# Finding a wanted longitudinal speed of sound among crystals of space group P3m1

Among 14 crystals of space group P3m1, we look for a longitudinal speed of sound of 9.423 km/s, with a tolerance of 0.300 km/s. The longitudinal speed of sound is calculated with PET-MAD-S 1.6 in UPET, one crystal after another.

The table below lists the mean nearest-neighbour distance of each candidate, taken from earlier calculations.

| candidate | mean nearest-neighbour distance (Å) |
|---|---|
| ScAlP2 | 2.422 |
| Zn5CdTe5S | 2.589 |
| Ga2AsP | 2.388 |
| Cd3Hg3Te4Se2 | 2.765 |
| B4Sb2AsP | 2.104 |
| Al2SbAs | 2.526 |
| YScIn2N4 | 2.150 |
| CdHgSeS | 2.595 |
| Ru3SiGe4 | 2.416 |
| ScAl5N6 | 1.907 |
| Zn5HgTe3S3 | 2.468 |
| CsRbZrF6 | 2.234 |
| AlGaB2N4 | 1.649 |
| YAl2InN4 | 1.965 |

For crystals of space group P3m1, earlier results suggest that as the mean nearest-neighbour distance rises, the longitudinal speed of sound tends to fall. That helps in choosing which candidate to try.

The first candidate is AlGaB2N4, and its longitudinal speed of sound comes out as 10.218 km/s.

Too high, so we pick a larger mean nearest-neighbour distance. For YAl2InN4, with 1.965 Å, we get 6.608 km/s.

That falls short. A crystal with a smaller mean nearest-neighbour distance is next, namely ScAl5N6 at 1.907 Å, giving 9.572 km/s.

The search ends here, since this crystal is the one sought.